# Finding the biaxial strain in the (001) plane that gives HfTiB2 (Pmc2_1) the wanted density

Goal: find the biaxial strain in the (001) plane at which HfTiB2 (Pmc2_1) has a density of 9.310 g/cm³, give or take 0.030 g/cm³. Method: PET-OMat-S in UPET. For this check, the available settings are -4.5, -3, -1.5 and 0 %, so the answer has to come from one of those.

Starting point 0 %, result 8.686 g/cm³.

The value so far is too low. Since stretching a crystal usually lowers its density, the next run goes to −1.5 %, which gives 8.890 g/cm³.

Drawing a straight line through the last two results puts the target near −4.6 %. I ran the nearest setting, −4.5 %, and got 9.323 g/cm³.

That meets the target of 9.310 g/cm³ within the tolerance. The search is finished.